Which pressure gives NiSi2 (fluorite) the mean nearest-neighbour distance we want?

I want the mean nearest-neighbour distance of NiSi2 (fluorite) to come to 2.360 Å, within 0.004 Å, and I search for the pressure that achieves this with PBE calculations in VASP. Keep in mind that the calculations cover just 0, 4, 8, 12 and 16 GPa. Values in between were not computed.

At 4 GPa, the first result is 2.336 Å. With the value too low, I look at what we know: pressure usually brings the atoms closer together. This points me to 0 GPa, and that run gives 2.357 Å. Close enough: the search finishes here, after two runs in total.